Candidates: 16 films with (010) faces. The surface energy of each is calculated in turn with MACE-MPA-0+D3(BJ) in MACE until one reaches 0.62 J/m² within 0.09 J/m². Candidate mean nearest-neighbour distances from earlier calculations are tabulated below.

```
candidate,crystal structure,film,mean nearest-neighbour distance (Å)
AlInCu2O4(010),C2/m,4.6 Å,1.865
TiVO4(010),Pmn2_1,7.4 Å,1.845
YTaO4(010),C2/c,11.1 Å,1.950
LaNbO4(010),C2/c,17.1 Å,1.979
Ga3SbAs2(010),Cc,3.6 Å,2.491
HfTiO4(010),P2_12_12,10.1 Å,1.904
NaSc2AgO4(010),C2/m,4.8 Å,2.089
CdSbS2Br(010),C2/m,5.9 Å,2.568
Al3As2P(010),Imm2,11.9 Å,2.376
TaNO(010),P2_1/c,5.1 Å,1.910
Al2In2PN3(010),Cm,3.5 Å,1.932
Ca3MnO4(010),C2/m,6.6 Å,2.178
HfO2(010),P2_1/c,10.4 Å,2.032
GaIn2P3(010),Imm2,6.1 Å,2.451
GaIn2AsP2(010),Imm2,6.1 Å,2.455
Ge2SnN4(010),P2_1/m,6.4 Å,1.829
```

Within films with (010) faces, earlier results link a larger mean nearest-neighbour distance to a lower surface energy in most cases. The selection relies on this.

1. The search starts with Al3As2P(010), which gives 0.87 J/m².
2. To bring the value down, a crystal with a larger mean nearest-neighbour distance is taken: GaIn2AsP2(010), at 2.455 Å. Its result is 0.85 J/m².
3. Since the value exceeds the target, CdSbS2Br(010) is chosen next for its larger mean nearest-neighbour distance of 2.568 Å. Result: 0.64 J/m².

This crystal meets the target of 0.62 J/m² within tolerance. The search ends after three runs.